Goal: find the biaxial strain in the (10-10) plane at which the mean nearest-neighbour distance of FeNiTe2 (P-3m1) reaches 2.555 Å, within 0.004 Å. Calculations with LDA in CP2K. Runs are possible only at -4.5, -3, -1.5 and 0 %.

The first calculation, at 0 %, returns 2.579 Å.

As stretching a crystal usually moves its atoms apart, a value that is too high calls for a step toward -3 %. That run gives 2.534 Å.

A straight line through the last two runs reaches the target near -1.6 %. Nearest available setting -1.5 % gives 2.556 Å.

Close enough to the target of 2.555 Å. Search finished.